**A target gap between filled and empty levels among hydrogen-doped crystals**

Search among 11 hydrogen-doped crystals for a gap between filled and empty levels of 1.5 eV, within 0.1 eV. Each candidate is calculated separately with HSE06, using the unnamed plane-wave code. From earlier calculations, the change in volume per atom of every candidate is known. The values are:

```
candidate  crystal structure                     defect  change in volume (%)
SrSiO3      cubic perovskite  H-doped, cell of 40 atoms                  1.69
SiO2                    C2/c  H-doped, cell of 24 atoms                  2.42
Ba5Ta4O15              P-3m1  H-doped, cell of 24 atoms                  0.38
Y2Si2O7               P2_1/m  H-doped, cell of 44 atoms                 −0.35
Ca2SiO4               I4/mmm  H-doped, cell of 35 atoms                  1.08
Si2N2O                Cmc2_1  H-doped, cell of 60 atoms                  0.74
ZrSiO4              I4_1/amd  H-doped, cell of 36 atoms                  0.93
BaTiO3                   R3m  H-doped, cell of 35 atoms                 −2.01
Ge                  P6_3/mmc  H-doped, cell of 48 atoms                 −1.29
Y2O3                    Ia-3  H-doped, cell of 40 atoms                  0.25
GeO2                P4_12_12  H-doped, cell of 24 atoms                  4.35
```

Within hydrogen-doped crystals, earlier results show that candidates with a larger change in volume per atom mostly have a larger gap between filled and empty levels. The next candidate is chosen accordingly. First candidate: H-doped SiO2, with 2.0 eV. Too high. Next is a crystal with a smaller change in volume per atom, namely H-doped SrSiO3 (1.69 %), which gives 1.5 eV. This crystal meets the target 1.5 eV within the tolerance, so it is the one sought. The search ends after two runs.